# Screening crystals of two elements for maximum zone-centre phonon frequency without LO shift

This section identifies which of 10 crystals of two elements has a maximum zone-centre phonon frequency without LO shift of 345 cm⁻¹, within 20 cm⁻¹. The maximum zone-centre phonon frequency without LO shift is calculated for one candidate at a time with rSCAN in VASP.

Each candidate's volume per atom has been determined in earlier calculations. The values are as follows.

```
candidate           volume per atom (Å³)
InN (rock salt)                    12.53
InSb (zinc blende)                 35.31
AlN (wurtzite)                     10.34
SnC (zinc blende)                  16.06
YS (rock salt)                     21.00
InAs (wurtzite)                    28.53
Si3Ge (P3m1)                       20.72
GeO2 (P4_2/mnm)                     9.39
ZrC (zinc blende)                  16.42
TaNb (CsCl type)                   18.13
```

For crystals of two elements, previous results show a lower maximum zone-centre phonon frequency without LO shift in most cases where the volume per atom is larger. This relation directs the search. The search begins with InSb, whose maximum zone-centre phonon frequency without LO shift comes out as 173 cm⁻¹. The value lies below the target. The search therefore moves to InAs, with a smaller volume per atom of 28.53 Å³, and obtains 209 cm⁻¹. As the result falls short of the target, the next candidate has a smaller volume per atom. This is YS, at 21.00 Å³, which gives 291 cm⁻¹. Following a straight line through the two most recent results leads to a volume per atom near 16.04 Å³. The next candidate is therefore SnC, at 16.06 Å³, giving 566 cm⁻¹. Joining the two latest results by a straight line gives a volume per atom of roughly 20.03 Å³ for the target. Among those left, Si3Ge (20.72 Å³) is nearest, and its result is 496 cm⁻¹. The search ended without a match. The results so far and the rule that guided the search place the wanted crystal at a volume per atom between 20.72 Å³ and 21.00 Å³, but none of the untried candidates lies in that range. The closest result was that of YS, at 291 cm⁻¹.